For TiTa5C6 (C2/m), the mean nearest-neighbour distance depends on the biaxial strain in the (001) plane. The aim is to find the setting that gives 2.192 Å within a tolerance of 0.003 Å, and SevenNet-0 calculations in SevenNet are used for this. It is assumed that runs are possible at -2.4, -1.2, 0, +1.2 and +2.4 % and at no other settings.

The search is begun at +1.2 %, where 2.226 Å is found. It is known that stretching a crystal usually moves its atoms apart. With the current value too high, the setting is therefore moved to −1.2 %, and 2.192 Å is obtained. The required value, 2.192 Å, is reproduced within the tolerance, and the search is concluded.